A search among crystals of space group P-3m1 that contain arsenic for a chosen Debye temperature

This search aimed to find, among 10 crystals of space group P-3m1 that contain arsenic, one whose Debye temperature came within 9.0 K of 256.1 K. Each candidate was calculated in turn with PET-OMAD-S using UPET. The table below gives the mean atomic mass of every candidate, which was known beforehand.

| candidate | mean atomic mass (u) |
|---|---|
| BaCd2As2 | 102.4 |
| CaMg2As2 | 47.7 |
| CaBe2As2 | 41.6 |
| AlIn2As3 | 80.2 |
| BaMg2As2 | 67.2 |
| SrHg2As2 | 127.7 |
| CaMg2SbAs | 57.1 |
| CaZn2As2 | 64.1 |
| V4AsPC2 | 41.7 |
| SrCd2As2 | 92.5 |

For crystals of space group P-3m1 that contain arsenic, a higher mean atomic mass had mostly coincided with a lower Debye temperature in earlier results, so candidates were selected with this in mind. For the first candidate, CaBe2As2, the calculation gave a Debye temperature of 439.4 K. To bring the value down, the search moved to a higher mean atomic mass: AlIn2As3, with 80.2 u, gave 255.4 K. This crystal met the target within the tolerance, which concluded the search after two runs.